# Search for a target bulk modulus among crystals that contain lead

Which of 11 crystals that contain lead has a bulk modulus of 47.1 GPa, within 4.0 GPa? The bulk modulus is calculated for one candidate at a time with PBEsol in the unnamed code. Earlier calculations provide the formation energy for every candidate, as shown below.

```
candidate,structure,formation energy (eV/atom)
GePb,wurtzite,0.3127
Li2HgPbTe4,I-42m,-0.3715
Pb2SeS,P2/m,-0.5474
Ba2ZrPbO6,Fm-3m,-2.5843
Pb2TeSe,Pmmm,-0.4415
ZrHf2Pb3O9,Cm,-2.5574
Pb2ClF3,R3m,-2.0282
SrZrTiPbO6,Pmm2,-2.8680
Pb3Se2S,Immm,-0.5426
BaTaAlPbO6,F-43m,-2.6992
LaAuPb,P6_3mc,-0.7284
```

Earlier results for crystals that contain lead show that those with a higher formation energy mostly have a lower bulk modulus, which guides the choice of candidates. Calculation begins with GePb, whose bulk modulus is 42.1 GPa. Too low, so the search turns to a lower formation energy, choosing Li2HgPbTe4 (-0.3715 eV/atom), which gives 26.4 GPa. Li2HgPbTe4 moves the result away from the target, so more than formation energy matters. Since the value is too low, LaAuPb follows, with its lower formation energy of -0.7284 eV/atom. The result is 71.4 GPa. A straight line through the last two results puts the target at a formation energy of about -0.5357 eV/atom. Of those left, Pb3Se2S comes nearest (-0.5426 eV/atom) and gives 55.6 GPa. Too high, so the search turns to a higher formation energy, choosing Pb2TeSe (-0.4415 eV/atom), which gives 48.9 GPa. This crystal meets the criterion, and the search concludes after five runs.